Search for a target minimum direct gap among crystals of space group Cm

Calculations with PBE in GPAW were used to find which of 17 crystals of space group Cm has a minimum direct gap of 1.63 eV, within 0.10 eV. We calculated one candidate at a time. Before these calculations, the structures were relaxed with PBEsol, which is a different method. The following table lists the mean atomic mass, which is known for every candidate.

```
candidate    mean atomic mass (u)
GeSnTe2                       112
Al2In3As2P3                    64
Al3GaP4                        34
Sc2SiGeO7                      28
ZnGe2SnN4                      48
Al6Sb3AsP2                     55
Ga2InP3                        58
Al3Ga3InP7                     44
KLaC2O6                        30
ScGa2B3N6                      25
Sc2Sb2Te3S3                    81
MgZnGe2O6                      33
YGa2BN4                        37
Na2IBrO6                       35
Li3TaNb2O9                     35
K4AgAuSbAs                     82
Al2GaInN4                      37
```

For crystals of space group Cm, earlier results indicate that the minimum direct gap is mostly smaller where the mean atomic mass is higher. The choice of candidates follows this trend.

1. The first candidate was ZnGe2SnN4, with a minimum direct gap of 0.84 eV.
2. With the result below the target, we turned to Al3GaP4, whose mean atomic mass of 34 u is lower. It yielded 1.76 eV.
3. The last result exceeded the target. We therefore moved to a higher mean atomic mass and calculated Al2GaInN4 (37 u), obtaining 1.76 eV.
4. To lower the result, the next candidate needed a higher mean atomic mass. Al3Ga3InP7, with 44 u, gave 1.65 eV.

It is therefore the crystal that was looked for. The search required four runs.